Using UPET at the PET-OMat-S level, we searched for the share of P replaced by As giving MgP4 (P2_1/c) a lattice parameter a of 5.353 Å, within 0.010 Å. The settings open to us are limited to 0, 12.5, 50, 75 and 100 %.

The run at 75 % comes out at 5.374 Å. That is too high, and one run does not show which way to go, so we tried 50 % next, which gives 5.346 Å. That is within the tolerance of the target, so the search stops here. Interpolated between the runs, 56.2 % would give 5.353 Å exactly.